## Finding the biaxial strain in the (100) plane that gives AlGa2InO6 (Cm) a target volume per atom

For AlGa2InO6 (Cm) we ask which biaxial strain in the (100) plane gives a volume per atom of 11.74 Å³ within 0.01 Å³. The answer comes from a series of SevenNet-l3i5 calculations carried out in SevenNet. Keep in mind that runs are possible only at 0, +0.5, +1 and +1.5 %.

Our first calculation is at 0 %. It gives 11.60 Å³. So far the result is too low. We know that stretching a crystal usually gives it more volume, and this tells us which side to move to. The next setting is +0.5 %, and it gives 11.65 Å³.

A linear estimate from the last two runs puts the target near +1.40 %. We run at +1.5 %, the closest available setting, and get 11.74 Å³. This is close enough to 11.74 Å³, so the search is complete after three runs.